The question is which pressure brings the density of SiC (wurtzite) to 3.276 g/cm³, within 0.010 g/cm³. Calculations with SevenNet-0 in SevenNet answer it. The available settings are 0, 5, 10 and 15 GPa. No others can be run.

Starting at 15 GPa yields 3.373 g/cm³. So far the result is too high. Since pressure raises the density, the next setting is 10 GPa. It gave 3.312 g/cm³. A straight line through the last two runs reaches the target near 7.0 GPa. The nearest available setting is 5 GPa. It gives 3.245 g/cm³. No available setting hits 3.276 g/cm³ within the tolerance. The target lies between the results for 5 GPa and 10 GPa. The closest is 5 GPa, with 3.245 g/cm³. Interpolating linearly between 5 GPa and 10 GPa gives about 7.3 GPa.